Exercise: at which biaxial strain in the (100) plane does the minimum direct gap of Ta2O5 (Pmmn) reach 2.76 eV, within 0.02 eV? We answer this with PBE calculations in GPAW. Consider only -0.75, 0, +0.75 and +1.5 %, since runs at any other setting are not possible here.

The run at 0 % returns 2.94 eV.

This is too high. One run does not show which direction lowers the value, so a second run is made at +0.75 %. It gives 3.07 eV.

Drawing a straight line through the last two results puts the target near -1.04 %. The closest setting available is -0.75 %. It gives 2.75 eV.

The result is within the tolerance of the target value, so no further run is needed. The search took three runs.